A prescribed Fermi velocity for Hf2NiRu (P4/mmm) and the biaxial strain in the (001) plane required to reach it

The aim is to find the biaxial strain in the (001) plane that brings the Fermi velocity of Hf2NiRu (P4/mmm) to 3.602 ×10⁵ m/s, within 0.020 ×10⁵ m/s. This is done by a sequence of calculations with LDA+SOC in GPAW 26.7.0. Prior to these calculations, the structures had been relaxed with PBEsol. The settings open to calculation are restricted to -1, 0, +1 and +2 %.

The search is begun at 0 %, where 3.919 ×10⁵ m/s is obtained. The result lies above the target, and one run does not indicate the direction of change. A second run is therefore made at −1 %, giving 4.009 ×10⁵ m/s. The value moved away from the target. A run on the other side, at +2 %, follows and yields 3.614 ×10⁵ m/s. The deviation from the target of 3.602 ×10⁵ m/s is within the tolerance, so the search stops here, after three runs in all.